What we want is the shear strain between [110] and [001] at which OsSi (CsCl type) has a mean nearest-neighbour distance of 2.5269 Å, give or take 0.0030 Å. To find it, we run PBEsol calculations in VASP. Here the choice is fixed in advance: a run is possible at 0, +1.5, +3 and +4.5 % and at no other setting.

Our first run is at 0 %, and it returns 2.5448 Å. Look at where we started: an end of the range, and the value was already too high. Only one direction is left, so we go to +3 %, which gives 2.5088 Å. A straight line through the last two runs hits the target at about +1.5 %. The nearest available setting is +1.5 %, and there we get 2.5268 Å. Here the result is inside the tolerance, and the search is done after three runs.

To keep track, the table below lists every run in the order we made them.

```
strain (%)  mean nearest-neighbour distance (Å)
0                                        2.5448
3                                        2.5088
1.5                                      2.5268
```